In this example we had 11 crystals that contain zinc and wanted to find one with a band gap of 3.573 eV, within 0.080 eV. We calculated the band gap with PBE in SIESTA, one candidate at a time. As a first step, done beforehand, the crystal structures had been relaxed with PBEsol.

The mean atomic mass of each candidate was known beforehand and is listed below.

```
candidate     structure  mean atomic mass (u)
ZnIn2O4          spinel                 51.29
Mg6ZnCdO8        P4/mmm                 28.23
MgZnHgTe3          P3m1                112.18
Zn2SnO4          spinel                 44.78
Mg5ZnO6           P-3m1                 23.57
La2Zn3Ni4Ge3     P6/mmm                 77.22
Zn2Cd3Te2S3          Cm                 81.94
LaZnNi4           P-6m2                 73.18
MgZnGe2O4          P3m1                 37.37
ZnGeN2           Pna2_1                 41.51
MgZnSn2O4          P3m1                 48.89
```

Among crystals that contain zinc, a higher mean atomic mass had mostly gone together with a smaller band gap in earlier results. This pattern helped us decide which candidate to try. Our first calculation was for Zn2SnO4, which gave 0.721 eV. The last value was too low, so we looked for a lower mean atomic mass. With 23.57 u, Mg5ZnO6 fit, and it gave 3.583 eV. Since this matched the target of 3.573 eV closely enough, we had found the crystal we wanted.